# Determination of the biaxial strain in the (0001) plane at which Sn3PO4F3 (R3) attains a target strain normal to the plane

The aim was to find the biaxial strain in the (0001) plane for which the strain normal to the plane of Sn3PO4F3 (R3) equals 0.17 % to within 0.02 %. To this end, PBE calculations were run with Quantum ESPRESSO 7.5. Only the settings -1, -0.5, +0.5 and +1 % can be used for the runs.

Initially, +0.5 % was used, and −0.06 % was obtained. So far the result is too low. It is known that a crystal that is stretched in a plane usually gets thinner across it. Accordingly, −0.5 % is chosen as the next setting, and 0.16 % is obtained. The tolerance is met, and the search is concluded with two runs in total.